Among 15 crystals of two elements, I want one whose maximum zone-centre phonon frequency without LO shift is 690 cm⁻¹, within 20 cm⁻¹. I run PET-OMat-S+D3(BJ) in UPET, one candidate after another.

Earlier calculations give the mean nearest-neighbour distance of each candidate:

```
candidate	structure	mean nearest-neighbour distance (Å)
ZnO	wurtzite	1.989
Sb2S3	Pnma	2.546
ZnTe	wurtzite	2.636
AlN	wurtzite	1.888
GaN	wurtzite	1.954
ZnTe	zinc blende	2.636
CdTe	zinc blende	2.826
ZnS	wurtzite	2.330
HgF	I4/mmm	2.185
Tl2Te5	I4/m	2.946
HfSe2	CdI2 type	2.668
HgTe	P3_221	2.747
GaSe	C2/m	2.475
ScN	zinc blende	2.103
ZnSe	wurtzite	2.451
```

I rely on a trend seen in earlier results for crystals of two elements: a larger mean nearest-neighbour distance usually means a lower maximum zone-centre phonon frequency without LO shift.

Starting with GaSe: 292 cm⁻¹. Too low a result was obtained, and the next candidate, AlN, was picked for its smaller mean nearest-neighbour distance of 1.888 Å. Its result is 722 cm⁻¹. The last two results, joined by a straight line, point to a mean nearest-neighbour distance of about 1.932 Å. I pick GaN, at 1.954 Å, and get 684 cm⁻¹. This is the crystal I was looking for.